Search among crystals of three elements for a crystal with a given band gap

Among 10 crystals of three elements, a crystal with a band gap of 3.7 eV, within 0.1 eV, was sought. Candidates were calculated one after another using PBE+D3 in Quantum ESPRESSO.

The candidates and their known mean atomic mass were as follows.

| candidate | structure | mean atomic mass (u) |
|---|---|---|
| CaCd2P2 | P-3m1 | 65.37 |
| Ca3PCl3 | Pm-3m | 36.79 |
| NaNO2 | Imm2 | 17.25 |
| ZnCd2S3 | P3m1 | 64.40 |
| LiSbO2 | P3m1 | 40.17 |
| CdCO3 | R-3c | 34.48 |
| CdSnO2 | P4mm | 65.78 |
| CaSiO3 | R-3c | 23.23 |
| GaAlSb2 | P-4m2 | 85.06 |
| AlCuO2 | P6_3/mmc | 30.63 |

Among crystals of three elements, a higher mean atomic mass had mostly gone with a smaller band gap in earlier results, and the choice was guided by this.

The search began with GaAlSb2, whose band gap came out as 0.4 eV.

The value was too low. The search moved to a lower mean atomic mass with CaSiO3 (23.23 u), which gave 3.7 eV.

The tolerance was met with this crystal, and the search ended.